The aim is to identify which of 9 crystals that contain chlorine has a density of 7.0 g/cm³, within 0.2 g/cm³. The density is calculated for one candidate at a time, using PBE+D3(BJ) in the unnamed code.

The mean atomic mass is already known for each candidate and is listed in the following table.

| candidate | mean atomic mass (u) |
|---|---|
| Hg2AsCl (R3m) | 127.89 |
| AgBiPCl (Pmn2_1) | 95.82 |
| Sb2Br3Cl3 (Pm) | 73.70 |
| ZrCl4 (C2/c) | 46.60 |
| LuTlAsCl (R3m) | 122.43 |
| TiCl2F2 (Cmmm) | 31.35 |
| Y2Bi2SbCl (P3m1) | 125.50 |
| ZrCl4 (P2/c) | 46.60 |
| LuCl3 (C2/m) | 70.33 |

Among crystals that contain chlorine, a higher mean atomic mass has mostly been found together with a higher density in earlier results, and the search is directed accordingly.

1. Sb2Br3Cl3 is taken as the first candidate. The calculated density is 3.7 g/cm³.
2. This is too low, so a crystal with a higher mean atomic mass is chosen next: Hg2AsCl, with a mean atomic mass of 127.89 u. It gives 7.0 g/cm³.

With this result the search is complete after two runs. The crystal matches 7.0 g/cm³ within the tolerance.